Among 11 crystals of three elements, a crystal with a band gap of 2.6 eV, within 0.1 eV, is sought. The candidates are calculated individually with PBEsol in Quantum ESPRESSO 7.5. Previous calculations give the following mean nearest-neighbour distances for the candidates.

```
candidate          mean nearest-neighbour distance (Å)
Al6AsP5 (P3m1)                                    2.37
K2PdH4 (I4/mmm)                                   1.98
LiVO3 (R-3)                                       1.79
Rb2PdCl6 (Fm-3m)                                  2.58
ScIn3N4 (Pm-3m)                                   2.30
MnSeO3 (Pnma)                                     1.82
In2SbAs (Cm)                                      2.68
HfMoP (P-62m)                                     2.55
AlGa3P4 (P-43m)                                   2.36
GeSn2N4 (I-42d)                                   1.93
LaZnTl (P6_3/mmc)                                 2.94
```

In earlier results for crystals of three elements, the mean nearest-neighbour distance and the band gap mostly move in opposite directions, so that a larger mean nearest-neighbour distance tends to accompany a smaller band gap. This informs the choice of candidate. The search starts with Rb2PdCl6, and the result is 1.2 eV. The value lies below the target. Moving to a smaller mean nearest-neighbour distance, the next choice is K2PdH4 (mean nearest-neighbour distance: 1.98 Å), with the result 2.6 eV. This is the crystal that was sought, and the search ends here.